The task: find the pressure at which Mg5PbSe3S3 (Cm) has a minimum direct gap of 2.760 eV, to within 0.008 eV. Each run is an r2SCAN calculation in VASP 6.6.1. Keep in mind that runs can be done at 0, 2, 4 and 8 GPa and nowhere in between.

We start at 2 GPa and get 2.783 eV.

We are too high, and a single run says nothing about the direction. So we also run at 4 GPa, which gives 2.742 eV. Here the search ends without a match. The results for 2 GPa and 4 GPa bracket 2.760 eV, but neither is close enough. The best available is 4 GPa, giving 2.742 eV. Straight-line interpolation puts the target at about 3.1 GPa.